This search targets a volume per atom of 11.733 Å³, within 0.020 Å³, for HfN (rock salt). The variable is the pressure, and PBE calculations in SIESTA supply each value. Only the settings 0, 2, 4, 6 and 8 GPa enter the calculations, so the answer must come from among them.

We begin at 0 GPa and obtain 11.810 Å³. The search now has a value that is too high. Because pressure lowers the volume per atom, it turns to 4 GPa, and this run produces 11.633 Å³. Drawing a straight line through the two latest results puts the target near 1.7 GPa. At 2 GPa, the closest setting on offer, the result is 11.721 Å³. This is within the tolerance of the target value, so the search ends.